### Finding the biaxial strain in the (001) plane that gives SeO2 (Pmc2_1) the wanted volume per atom

The goal is a volume per atom of 14.888 Å³ for SeO2 (Pmc2_1), with a tolerance of 0.020 Å³, and the setting we vary is the biaxial strain in the (001) plane. Each run is a PBE+D3(BJ) calculation in Quantum ESPRESSO. Runs exist for -1, 0, +1 and +2 %. Those are the only settings we can pick from.

Starting at 0 %, the result is 14.744 Å³. The value so far is too low. We know that stretching a crystal usually gives it more volume, so the next setting should lie on the side that corrects this. That points to +2 %, which gives 15.016 Å³. If we draw a straight line through the last two runs, it reaches the target at about +1.1 %. The nearest setting we can use is +1 %, and that gives 14.875 Å³. This is close enough to the target of 14.888 Å³, and we can stop.